This search determines the strain along [0001] under uniaxial stress that gives Li3Bi (P6_3/mmc) a minimum direct gap of 0.913 eV within 0.009 eV. Each run is a PBE calculation in VASP 6.6.1. Only the following settings can be computed: -2.4, -1.6, -0.8 and 0 %.

The initial run is at 0 %. It gives 0.841 eV. Starting from an extreme setting gave a value that is too low. That leaves settings on one side only, and the next run, with -1.6 %, gives 0.930 eV.

Runs at -1.6 % and 0 % lie on either side of the target, so -0.8 % is tried in between, giving 0.886 eV. The results for -1.6 % and -0.8 % enclose 0.913 eV, yet both fall outside the tolerance, and these two settings are neighbours. The best available result is therefore 0.930 eV, from -1.6 %. On a straight line between the two, the target is reached at about -1.29 %.